The task is to find the pressure at which KLaHfTiO6 (F-43m) has a volume per atom of 12.427 Å³, to within 0.030 Å³, using calculations with r2SCAN in VASP. The set of possible settings is fixed: runs can be made at 0, 3, 6, 9 and 12 GPa, but not at any other value.

We begin with a run at 0 GPa, which gives 12.786 Å³. Our current result is too high, and we know that pressure lowers the volume per atom. This tells us which side of the range to search, and the next run, with 6 GPa, gives 12.414 Å³.

Since the value now falls within the tolerance, no further runs are needed, and the search finishes after two runs. An interpolation between the runs places the exact value of 12.427 Å³ at about 5.79 GPa.